Identifying, among crystals that contain zinc, a crystal with a given minimum direct gap

The question is which of 13 crystals that contain zinc has a minimum direct gap of 3.773 eV, within 0.100 eV. The minimum direct gap is calculated with PBE in Quantum ESPRESSO, one candidate at a time. The underlying structures are those obtained from an earlier relaxation with PBEsol. The mean atomic mass of each candidate is already known and is listed in the following table.

| candidate | structure | mean atomic mass (u) |
|---|---|---|
| Li2ZnCdF6 | R3 | 30.6 |
| Ba2ZnTeO6 | Fm-3m | 56.4 |
| ZnSiO3 | R3c | 28.3 |
| CaZnAsI | Pmm2 | 76.8 |
| Zn2TeSe | P3m1 | 84.3 |
| Zn3Cd3Te5Se | Cm | 104.2 |
| Zn3Cd2HgTe6 | P3m1 | 115.6 |
| Hf4Zn3SnO12 | Im-3 | 61.0 |
| ZnCdSiO4 | Imma | 38.6 |
| Zn5SeS4 | R3m | 53.4 |
| Zn3Cd2HgSe6 | P3m1 | 91.3 |
| ZnCdSe2 | P3m1 | 83.9 |
| ZnS | zinc blende | 48.7 |

For crystals that contain zinc, earlier calculations indicate that the minimum direct gap is mostly smaller where the mean atomic mass is higher. The search made use of this. For ZnCdSe2, the first crystal calculated, the minimum direct gap is 0.743 eV. This is too low, so a crystal with a lower mean atomic mass is taken next: ZnSiO3, with a mean atomic mass of 28.3 u. It gives 3.793 eV. Its result meets the target of 3.773 eV within the tolerance, which identifies it as the crystal sought.